Searching crystals of space group P2_1/m for a wanted band gap

I am searching 8 crystals of space group P2_1/m for a band gap of 1.1 eV, within 0.1 eV, calculating one candidate at a time with r2SCAN+D3(BJ) in VASP. Geometries: relaxed earlier with PBE+D3(BJ), then kept fixed for these calculations.

Candidates with their mean atomic mass, known in advance:

\begin{tabular}{lr}
\hline
candidate & mean atomic mass (u) \\
\hline
SnSeS & 77 \\
SnP2 & 60 \\
SbP2 & 61 \\
BiSbTe3 & 143 \\
GeSeS & 61 \\
In2SeS & 85 \\
SbSI & 94 \\
Sn2SeS3 & 69 \\
\hline
\end{tabular}

For crystals of space group P2_1/m, earlier results suggest that when the mean atomic mass is higher, the band gap is mostly larger as well. That guides my next pick.

Starting with SbP2, I get a band gap of 0.0 eV. Below target. Next candidate: SbSI, mean atomic mass 94 u, which is higher. It gives 1.6 eV. By a straight line through the last two points, the target lies at a mean atomic mass of about 84 u. Of the candidates left, In2SeS is closest with 85 u. It gives 1.0 eV. Close enough to 1.1 eV. This is the one.